**Locating a required energy above the bulk among sheets that contain molybdenum**

Which of these 13 sheets that contain molybdenum reaches an energy above the bulk of 0.47 J/m², within 0.01 J/m²? Candidates are calculated singly with r2SCAN+rVV10 in the unnamed plane-wave code. Below, mean nearest-neighbour distance for each candidate, taken from earlier calculations.

```
candidate          form  mean nearest-neighbour distance (Å)
ZnMoO4     single layer                               1.8293
MoSeS      single layer                               2.4412
MoS2           2 layers                               2.4033
MoTe4Br    single layer                               2.7577
MoTe2          2 layers                               2.7197
TiPdMoS6       3 layers                               2.3791
V2MoO8         2 layers                               1.7116
CoMoTeO6       2 layers                               1.8476
TaMoSe4        3 layers                               2.5507
TaWMoS6        2 layers                               2.4107
WMoSe4     single layer                               2.5260
MoSe2          2 layers                               2.5269
CrW2MoO12  single layer                               1.7267
```

Earlier results for sheets that contain molybdenum show mean nearest-neighbour distance and energy above the bulk mostly moving in opposite directions: a larger mean nearest-neighbour distance, a lower energy above the bulk. The next candidate is chosen accordingly.

1. Candidate 1 is MoTe4Br, which gives 0.30 J/m².
2. The result is below the target, so we move to a smaller mean nearest-neighbour distance and take CoMoTeO6, at 1.8476 Å. Result: 0.56 J/m².
3. Too high, so the next pick has a larger mean nearest-neighbour distance: TiPdMoS6, 2.3791 Å, giving 0.46 J/m².

This is the crystal sought, found after three runs.